### Picking from films with (001) faces that contain oxygen by band gap

The aim is a crystal with a band gap of 2.72 eV, within 0.10 eV, chosen from 8 films with (001) faces that contain oxygen. Candidates are calculated one by one with PBEsol in GPAW. From earlier calculations I already know the mean nearest-neighbour distance of each candidate:

```
candidate      crystal structure                    film  mean nearest-neighbour distance (Å)
Sn3Se2O4(001)                  –  8 Å, Se at the surface                                2.158
ZrSiO4(001)               I4_1/a                  10.5 Å                                1.742
ZrHfO4(001)                 P2_1                  15.7 Å                                2.035
Sn3S2O4(001)                   –   8 Å, S at the surface                                2.129
Y2HfO5(001)                 Cmcm                  10.8 Å                                2.087
BiVO4(001)                I4_1/a                   5.8 Å                                1.810
Zr3S2O4(001)                   –   8 Å, S at the surface                                2.134
ZrHfS2O2(001)                  –   7 Å, S at the surface                                2.171
```

Earlier results for films with (001) faces that contain oxygen show that those with a larger mean nearest-neighbour distance mostly have a smaller band gap. I use this to guide my choice.

For ZrHfS2O2(001), the first candidate, I find 0.00 eV.

The value falls short, so I look for a smaller mean nearest-neighbour distance and pick ZrSiO4(001), at 1.742 Å. Its result is 4.13 eV.

Since the value lies above the target, I choose a crystal with a larger mean nearest-neighbour distance. This is BiVO4(001) (1.810 Å), which gives 2.60 eV.

After three runs, I have to stop the search here. From the results so far and the rule that guided it, the crystal I want should have a mean nearest-neighbour distance between 1.742 Å and 1.810 Å, but none of the candidates I have not yet tried falls in that range. The closest I came was BiVO4(001), with 2.60 eV.